The question is at which strain along [001] under uniaxial stress the volume per atom of BAs (zinc blende) reaches 13.165 Å³, within 0.009 Å³. I answered it with GFN1-xTB calculations in tblite 0.8.0. The calculations can only be done at 0, +0.8, +1.6 and +2.4 %. Any answer has to come from that set.

First run: 0 %, giving 13.058 Å³. The value so far is too low. Since stretching a crystal usually gives it more volume, the next setting to try is +1.6 %, which gave 13.171 Å³. Good enough, as it's inside the tolerance, and the search ends there.